One candidate at a time, PET-OMat-S calculations in UPET give the bulk modulus of 12 crystals that contain aluminium until one reaches 48.29 GPa, within 5.00 GPa.

Below, the formation energy of each candidate, taken from earlier calculations.

```
candidate    structure  formation energy (eV/atom)
TaAl10W           P312                       -0.16
HfAlPd6         P4/mmm                       -0.77
Al5InSb4As2         Cm                       -0.21
AlGa4Co5        P4/mmm                       -0.34
Ti2Al6CuPt3       Cmmm                       -0.68
Sc2Ta2Al3       P6/mmm                       -0.32
EuAlGa3           I4mm                       -0.42
Al4InSb5            Cm                       -0.13
Al6Sb3As2P        P3m1                       -0.28
AlTlAsP         Pmn2_1                       -0.16
Zn2Al3Ni5       P4/mmm                       -0.49
AlNiCu              Cm                       -0.28
```

In earlier results on crystals that contain aluminium, formation energies and bulk moduli mostly move in opposite directions: a higher formation energy, a lower bulk modulus. That guides the choice.

A first run on Al6Sb3As2P returns a bulk modulus of 57.19 GPa.

Above target, so Al5InSb4As2 is chosen for its higher formation energy of -0.21 eV/atom. It yields 50.92 GPa.

The search ends here, after two runs. This crystal is the one sought.